Searching crystals that contain lead for a target maximum zone-centre phonon frequency without LO shift

Here there are 13 crystals that contain lead, and the goal is the one whose maximum zone-centre phonon frequency without LO shift comes to 286 cm⁻¹, within 20 cm⁻¹. Each candidate is calculated separately with SevenNet-0, using SevenNet 0.13.0. Each candidate's mean atomic mass is already available, as listed here:

\begin{tabular}{lr}
\hline
candidate & mean atomic mass (u) \\
\hline
Nb3SnPb2O9 (P-3m1) & 63.7 \\
ZrHfPb2O6 (I4/m) & 78.0 \\
ZrSnPb2O6 (I4/m) & 72.0 \\
Ru2Pb3O7 (I4/mmm) & 78.0 \\
SrSn2PbO6 (P4/mmm) & 62.8 \\
SrZrRuPbO6 (Pmmm) & 58.3 \\
SnPb2O6 (C2/m) & 69.9 \\
Zn2PbSeS2 (P3m1) & 80.2 \\
InPbAsSe (R3m) & 119.0 \\
K2PbO3 (Cmcm) & 55.6 \\
LiAlPb2O6 (P4/mmm) & 54.4 \\
GePb3S4 (P4/mmm) & 102.8 \\
MgZr2PbO6 (R3m) & 51.0 \\
\hline
\end{tabular}

For crystals that contain lead, earlier results show that the mean atomic mass and the maximum zone-centre phonon frequency without LO shift mostly move in opposite directions, with a higher mean atomic mass going along with a lower maximum zone-centre phonon frequency without LO shift, and that guides the search. We start with Nb3SnPb2O9, and its maximum zone-centre phonon frequency without LO shift comes out as 618 cm⁻¹. We're above the target, so we pick GePb3S4, whose mean atomic mass of 102.8 u is higher. That gives 255 cm⁻¹. The value is too low. The next choice is therefore Zn2PbSeS2, which has a lower mean atomic mass of 80.2 u, and its result is 273 cm⁻¹. That settles it: this crystal is the one we were looking for.